Calculations with PET-OMat-S in UPET are used to find, among 11 crystals that contain arsenic, a crystal whose volume per atom equals 16.70 Å³ to within 0.60 Å³. Only one candidate is calculated at a time. For all candidates, the mean atomic mass is available beforehand. The values are listed below.

| candidate | structure | mean atomic mass (u) |
|---|---|---|
| Ti2V2Si4As3P | I4mm | 47 |
| AlGa10InSb8As4 | P1 | 88 |
| Ga4BiSbAsP | Cm | 89 |
| CoRhAs | P-62m | 79 |
| Sr3As4 | Fdd2 | 80 |
| AlB3As4 | Amm2 | 45 |
| Al3Ga3AsN5 | Cm | 36 |
| Al2In2SbAs3 | Fmm2 | 79 |
| Li6AsN | P-6m2 | 16 |
| Al2In5As3P4 | R3m | 70 |
| Zn3Cd3As4 | P-42m | 83 |

Earlier results for crystals that contain arsenic show that those with a higher mean atomic mass mostly have a larger volume per atom. This was used to guide the choice of candidates.

The search is started with Li6AsN, which gives 12.54 Å³. This result is too low, so a crystal with a higher mean atomic mass is taken next: Al3Ga3AsN5, with a mean atomic mass of 36 u. It gives 12.76 Å³. As the value falls short of the target, a candidate with a higher mean atomic mass is chosen, namely AlB3As4 (45 u), which yields 16.40 Å³. This crystal is thus the one sought, and no further candidates were calculated. In total, three runs were made.